For Sn2CO6 (C222) I wanted the pressure at which the volume per atom reaches 13.3 Å³, within 0.2 Å³. I searched for it with PET-OMat-S calculations in UPET. Runs can be done at 0, 3, 6 and 12 GPa and at no other setting.

The first run, at 6 GPa, gave 15.0 Å³. The current value is too high. Pressure lowers the volume per atom, so I chose 12 GPa as the next setting. It gave 13.3 Å³. Since this lies within the tolerance, no further runs were needed. The search took two runs in total.